The goal is a density of 5.90 g/cm³ for Sc2GeTe4 (I-4m2), give or take 0.10 g/cm³. The question is what share of Te replaced by S gets there. We use LDA calculations in GPAW to find out. Runs were possible at a fixed set of settings only. These were 0, 25, 50, 75 and 100 %.

The search begins at 75 %, with a result of 4.33 g/cm³. This falls short of the target. A single run cannot show the trend, so we test 100 %. It gives 3.57 g/cm³. Draw a straight line through the last two points. It reaches the target near 23 %. At 25 %, the nearest option, the result is 5.39 g/cm³. A linear estimate puts the target at roughly 4 %. We try 0 %, the nearest setting, and get 5.92 g/cm³. The target is reached, and the search ends after four runs.